## A wanted minimum direct gap and where to find it among films with (010) faces

The question is which of 10 films with (010) faces has a minimum direct gap of 1.209 eV within 0.050 eV. To answer it, we calculate the minimum direct gap with PBE in GPAW, taking the candidates one by one. The following table summarises the mean nearest-neighbour distance for all candidates, as obtained in earlier calculations.

| candidate | crystal structure | film | mean nearest-neighbour distance (Å) |
|---|---|---|---|
| Al2In3As4P(010) | Cm | 4.2 Å | 2.458 |
| Sc2AlN3(010) | Immm | 4.5 Å | 2.093 |
| Na2S(010) | Pnma | 6.5 Å | 2.669 |
| Zn4TeSeS2(010) | Cm | 10.1 Å | 2.376 |
| AlGa2SbAs2(010) | Imm2 | 18.8 Å | 2.521 |
| Pb5Se2S3(010) | Immm | 12.2 Å | 2.803 |
| Al3BP4(010) | Cm | 3.7 Å | 2.107 |
| ZnHg2Te3(010) | Imm2 | 20.6 Å | 2.733 |
| Ta2O5(010) | Cmmm | 19.7 Å | 1.947 |
| BeCd2Se2S(010) | Imm2 | 18.4 Å | 2.350 |

For films with (010) faces, earlier results suggest that the mean nearest-neighbour distance and the minimum direct gap tend to move in opposite directions: a larger mean nearest-neighbour distance mostly comes with a smaller minimum direct gap. This helps us choose among the candidates.

1. For the first candidate, Zn4TeSeS2(010), the minimum direct gap comes to 1.905 eV.
2. As the last result is too high, we pick Na2S(010), whose mean nearest-neighbour distance of 2.669 Å is larger, and find 1.806 eV.
3. Since the result is too high, Pb5Se2S3(010) comes next. Its mean nearest-neighbour distance of 2.803 Å is larger. The calculation gives 1.159 eV.

The result lies close enough to the target of 1.209 eV, and this crystal is therefore the one sought.